**The strain normal to the plane of Fe8W3Mo (P3m1) as a function of biaxial strain in the (10-10) plane**

Using SevenNet-0 in SevenNet, we search for the biaxial strain in the (10-10) plane at which Fe8W3Mo (P3m1) has a strain normal to the plane of -0.96 %, to within 0.20 %. Calculations are available only at -2, -1, +1 and +2 %.

A first run at +2 % returns -1.89 %.

The value so far is too low. Since a crystal that is stretched in a plane usually gets thinner across it, the next run used -1 %, which gave 1.09 %.

A straight line through the last two runs reaches the target at about +1.1 %. The nearest available setting, +1 %, gives -0.98 %.

This value falls within the tolerance, and no further runs are needed.

The table below lists every run described above, in chronological order.

```
strain (%)  normal strain (%)
2                       -1.89
-1                       1.09
1                       -0.98
```